This part looks for a crystal among 12 crystals of four elements whose volume per atom is 27.3 Å³, with a tolerance of 0.6 Å³. Candidates are calculated one after the other with PBEsol, using Quantum ESPRESSO 7.5. For every candidate, the mean atomic mass is already available, as shown below.

| candidate | structure | mean atomic mass (u) |
|---|---|---|
| AlIn2SbAs4 | P3m1 | 85 |
| Ga3In2As2N3 | C2 | 63 |
| LaTaN2O | Fmmm | 73 |
| Zn6TeSe3S2 | P3m1 | 68 |
| Ba2YNbO6 | P4/mmm | 55 |
| NiPdSiGe | Pmn2_1 | 66 |
| TiAlInP3 | P3m1 | 47 |
| SrZnH2F2 | Cmmm | 32 |
| SrCaTi2O6 | Fm-3m | 32 |
| Cd4HgSe4S | R3m | 100 |
| Li2NbSbO6 | P4/mmm | 32 |
| ZrTaPb2O6 | Fm-3m | 78 |

Previous results for crystals of four elements indicate that the volume per atom is mostly larger where the mean atomic mass is higher. This relation guided the search. The first candidate is Zn6TeSe3S2, and its volume per atom comes out as 22.1 Å³. This is too low, so the next candidate has a higher mean atomic mass: ZrTaPb2O6, with 78 u. It gives 13.7 Å³. Against the rule of thumb, ZrTaPb2O6 gives a value further from the target. So the mean atomic mass is only a rough guide, and more candidates are tried. Since the result is below the target, a crystal with a higher mean atomic mass is chosen next. This is Cd4HgSe4S, whose mean atomic mass is 100 u, and it gives 27.7 Å³. This matches the target of 27.3 Å³ within the tolerance, so the search among the crystals ends here.